A wanted Debye temperature and where to find it among crystals that contain potassium

The question is which of 11 crystals that contain potassium has a Debye temperature of 234.5 K within 6.0 K. To answer it, we calculate the Debye temperature with PBEsol in VASP, taking the candidates one by one. From earlier calculations we already know the volume per atom of each candidate, as listed in the following table.

| candidate | structure | volume per atom (Å³) |
|---|---|---|
| KAgF4 | I4/mcm | 16.585 |
| K2HI | P4/mmm | 36.952 |
| KYO2 | R-3m | 15.743 |
| K3Cu3P2 | R-3m | 22.488 |
| K2NaN9 | C2/m | 18.044 |
| K2SnF6 | Fm-3m | 16.884 |
| KCdBi | P4/nmm | 32.959 |
| K2Te | antifluorite | 44.273 |
| KNa2N9 | C2/m | 16.121 |
| KAlSi | half-Heusler | 24.658 |
| K6ZnCdH10 | I-42m | 17.514 |

Earlier results for crystals that contain potassium show that those with a larger volume per atom mostly have a lower Debye temperature, and this guides our choice among the candidates. Our first choice is KCdBi, for which we obtain 137.9 K. Since the value is too low, the search turns to a smaller volume per atom, choosing K3Cu3P2 (22.488 Å³). It gives 238.9 K. The result lies close enough to the target of 234.5 K, and this crystal is therefore the one sought.